Goal: one of 8 point defects in crystals that contain aluminium with a defect formation energy of 3.328 eV, within 0.300 eV. Candidates are calculated singly with PBEsol in Quantum ESPRESSO. The table gives the outward shift of the neighbours of each candidate, taken from earlier calculations.

| candidate | crystal structure | defect | mean outward shift of neighbours (Å) |
|---|---|---|---|
| Ti2Al5 | R-3m | Al-on-Ti antisite, cell of 28 atoms | -0.008 |
| NbAlRu2 | Heusler | Ru vacancy, cell of 31 atoms | -0.064 |
| AlGaIn2O6 | R3 | In vacancy (site 2 of 2), cell of 39 atoms | 0.151 |
| Al3InAs3P | Amm2 | As-on-In antisite, cell of 32 atoms | -0.005 |
| Sc3AlN | Pm-3m | Al-on-N antisite, cell of 40 atoms | 0.177 |
| GaAlN2 | Pmc2_1 | Al vacancy, cell of 31 atoms | 0.200 |
| Zr2AlC | P6_3/mmc | Zr-on-Al antisite, cell of 32 atoms | 0.014 |
| AlInAsP | R3m | As-on-In antisite, cell of 28 atoms | -0.013 |

In earlier results for point defects in crystals that contain aluminium, the defect formation energy was mostly higher when the outward shift of the neighbours was larger. This guides the search.

I start with the Al-on-N antisite in Sc3AlN, which gives 9.534 eV. Above the target. A crystal with a smaller outward shift of the neighbours comes next, the Zr-on-Al antisite in Zr2AlC with 0.014 Å, giving 0.919 eV. Since this falls short, the next candidate should have a larger outward shift of the neighbours. I choose the In vacancy in AlGaIn2O6, at 0.151 Å, and get 7.716 eV. After three runs, I stopped the search at this point. The results so far and the rule guiding the search place the wanted crystal at an outward shift of the neighbours between 0.014 Å and 0.151 Å, yet none of the candidates I have not tried falls in that interval. The closest result was that of the Zr-on-Al antisite in Zr2AlC, at 0.919 eV.